**On the biaxial strain in the (001) plane required for a given density of Sc2GaInO6 (Cm)**

This section seeks the biaxial strain in the (001) plane that brings the density of Sc2GaInO6 (Cm) to 5.27 g/cm³ within 0.01 g/cm³, using a series of PBEsol calculations in VASP. The set of settings at which calculations were possible is limited to -1.2, 0, +1.2 and +2.4 %.

The first calculation, at +2.4 %, gives 5.08 g/cm³. The value obtained so far is too low. Since stretching a crystal usually lowers its density, the next run uses 0 %, which gives 5.20 g/cm³. A straight line through the preceding two runs meets the target at approximately −1.4 %. Since −1.2 % is the nearest setting available, the calculation is made there, giving 5.27 g/cm³. The target is thus reached within the tolerance, and the search ends here.